The task is to tune the biaxial strain in the (100) plane for HfPtSi2 (Pmn2_1) until its density is 11.37 g/cm³, give or take 0.03 g/cm³. Each run is a PBE calculation in VASP. Runs are possible only at -3, -1.5, 0, +1.5 and +3 %.

Starting at −3 % gives 11.68 g/cm³.

We try 0 % next, because the value is too high and stretching a crystal usually lowers its density. The run gives 11.38 g/cm³.

This meets the target of 11.37 g/cm³. The search took two runs.